A target density among crystals of space group P6/mmm

The question here is which of 10 crystals of space group P6/mmm has a density of 5.21 g/cm³, within 0.10 g/cm³. The density is calculated for one candidate at a time with PET-OMat-S in UPET.

The following table gives the known mean atomic mass of every candidate.

```json
[
  {"candidate": "LaNi3Sn2", "mean atomic mass (u)": 92},
  {"candidate": "SrCu5", "mean atomic mass (u)": 68},
  {"candidate": "RbAu5", "mean atomic mass (u)": 178},
  {"candidate": "Hf4Al3", "mean atomic mass (u)": 114},
  {"candidate": "MgMn6Ge6", "mean atomic mass (u)": 61},
  {"candidate": "Na2Ni3Pd3Ge4", "mean atomic mass (u)": 69},
  {"candidate": "Mo", "mean atomic mass (u)": 96},
  {"candidate": "CaAg3Pt2", "mean atomic mass (u)": 126},
  {"candidate": "TiFe6Ge6", "mean atomic mass (u)": 63},
  {"candidate": "ReMoO6", "mean atomic mass (u)": 47}
]
```

Within crystals of space group P6/mmm, earlier results show that the density is mostly higher where the mean atomic mass is higher. This tendency guides the selection.

Starting with RbAu5, the calculation gives 12.98 g/cm³.

Since the value is too high, a crystal with a lower mean atomic mass is chosen next. This is ReMoO6, with 47 u, and it gives 5.20 g/cm³.

This crystal is therefore the one that was sought.